## Finding the biaxial strain in the (001) plane at which LuTaSi2O8 (I-4) reaches a target minimum direct gap

I looked for the biaxial strain in the (001) plane that brings the minimum direct gap of LuTaSi2O8 (I-4) to 3.513 eV, within 0.020 eV, using PBEsol in CP2K 2026.2 and trying one setting after another. The geometries come from an earlier relaxation with PBE, not from these calculations. Bear in mind that the calculations can be set up at -1.2, 0, +1.2 and +2.4 % and at no other settings.

The first setting was 0 %, with a result of 3.419 eV.

It was too low, and without a second point I had no idea which way to go, so I ran +2.4 % as well, giving 3.167 eV.

The last two runs, joined by a straight line, point to about −0.9 %. I ran the nearest setting available, −1.2 %, which came out at 3.521 eV.

Since this lies within the tolerance, the search was complete after three runs.